A wanted minimum direct gap for AlN (rock salt), reached by changing the biaxial strain in the (111) plane

The minimum direct gap of AlN (rock salt) should reach 7.04 eV within 0.05 eV. The biaxial strain in the (111) plane is varied to find the point. Method: HSE06, program: Quantum ESPRESSO. Geometry relaxation was done separately, using r2SCAN. The available settings are -1.6, -0.8, 0, +0.8 and +1.6 %. No others can be run.

Run 1, at 0 %: 7.37 eV. Above target. With one point the trend is unknown, so -0.8 % is tried next. Result: 7.55 eV.

A straight line through the last two runs reaches the target at about +1.47 %. The nearest available setting is +1.6 %. It gives 6.73 eV. Drawing a straight line through the two latest runs points to about +0.69 %. So the next run is at +0.8 %, which gives 7.05 eV. The target was 7.04 eV. This result is within the tolerance. No further runs are needed.